## Reaching a target volume per atom in HfSiSe (P4/nmm) by adjusting the biaxial strain in the (001) plane

The question is at which biaxial strain in the (001) plane the volume per atom of HfSiSe (P4/nmm) reaches 17.22 Å³, within 0.04 Å³. Calculations with PBEsol in GPAW 26.7.0 are used to answer it. Runs can be carried out at -2, -1, 0, +1 and +2 %, and at no other setting.

The search begins at 0 %, which yields 17.60 Å³. The value so far is too high. It is known that stretching a crystal usually gives it more volume. The next run therefore uses -1 %, which gives 17.41 Å³. Fitting a straight line through the last two runs suggests about -2.0 %. At -2 %, the nearest available setting, the value is 17.24 Å³. This meets the target of 17.22 Å³ within the tolerance. Three runs were needed in total.